# Searching among crystals that contain oxygen for a given density

Which of 12 crystals that contain oxygen has a density of 6.57 g/cm³, within 0.20 g/cm³? The density is calculated with PBE+D3(BJ) in SIESTA, one candidate at a time.

The table gives the known mean atomic mass of every candidate.

| candidate | structure | mean atomic mass (u) |
|---|---|---|
| Mg2GeSnO6 | R3 | 33.59 |
| Mg7ZnO8 | P2/m | 22.72 |
| Mg3CdO4 | Pm-3m | 31.17 |
| BiClO | P4/nmm | 86.81 |
| ZnCdO2 | P3m1 | 52.45 |
| Ba2AgIO6 | Fm-3m | 60.54 |
| ZnCdGeO4 | Pmma | 44.92 |
| Na2CO3 | P6_3/mmc | 17.66 |
| K3Ba2NaSn2O8 | P1 | 48.77 |
| MgH2O2 | P-3m1 | 11.66 |
| NaAgO | I4/mmm | 48.95 |
| Zn3CdO4 | P-43m | 46.57 |

Earlier results for crystals that contain oxygen show that those with a higher mean atomic mass mostly have a higher density. This guides the choice of candidates.

K3Ba2NaSn2O8 comes first and gives 4.74 g/cm³.

Below the target. Next is Ba2AgIO6, whose mean atomic mass is higher at 60.54 u, with a result of 6.49 g/cm³.

Done: Ba2AgIO6, with 6.49 g/cm³.